The share of Te replaced by Se is sought at which the density of WTe2 (P6_3/mmc) comes to 9.33 g/cm³, to within 0.01 g/cm³. Runs use rev-vdW-DF2 with VASP 6.6.1. The answer is limited to the computed settings, which are 0, 25, 50 and 75 %.

Starting at 50 %, the run gives 9.45 g/cm³.

Since the result exceeds the target and a single run cannot show the direction, 75 % is tried next. The result is 9.32 g/cm³.

This satisfies the tolerance. No more settings are tried.